### Searching among crystals of space group P4/mmm that contain ruthenium for a crystal with a given density of states near the Fermi level

The task is to pick from 10 crystals of space group P4/mmm that contain ruthenium one whose density of states near the Fermi level is 1.0 states/eV per atom, to within 0.1 states/eV per atom. I run PW91 calculations in SIESTA for one candidate after another. Before these calculations, I relaxed the crystal structures with PBE. Below is the mean atomic mass of every candidate, known before the search.

| candidate | mean atomic mass (u) |
|---|---|
| NiRuSi4 | 45.4 |
| TaNb2Ru3 | 111.7 |
| CoRuSi4 | 45.4 |
| NbRuPb2O6 | 70.4 |
| Ca2NbRuO6 | 37.0 |
| Sr2NbRuO6 | 46.5 |
| Ba2NbRuO6 | 56.5 |
| La2TiRuO6 | 52.3 |
| CoPdRu2 | 91.9 |
| Ta2NbRu3 | 126.3 |

Among crystals of space group P4/mmm that contain ruthenium, a higher mean atomic mass has mostly gone with a higher density of states near the Fermi level in earlier results, and this guides my choice. For Ba2NbRuO6, my first candidate, I obtain 0.2 states/eV per atom. To bring the value up I need a higher mean atomic mass, so I calculate TaNb2Ru3 (111.7 u) and find 1.0 states/eV per atom. With this I have found the crystal for the target of 1.0 states/eV per atom after two runs.